We sought the biaxial strain in the (010) plane at which the minimum direct gap of TaNbO5 (Pmc2_1) reaches 2.738 eV, within 0.007 eV, using PBEsol calculations in VASP. Only the settings -1.2, 0, +1.2 and +2.4 % are accessible in the present set of runs.

A first calculation at +2.4 % results in 2.592 eV.

+1.2 % was tried next, because the first run, made at the end of the range of settings, gave a value that was too low and left candidates on one side only. It gave 2.635 eV.

A straight line through the last two runs reaches the target at about -1.7 %. The nearest available setting, -1.2 %, gives 2.741 eV.

No further settings were tried, as this value falls within the tolerance. The search thus required three runs.

For completeness, the table below gives every run described above in chronological order.

| strain (%) | minimum direct gap (eV) |
|---|---|
| 2.4 | 2.592 |
| 1.2 | 2.635 |
| -1.2 | 2.741 |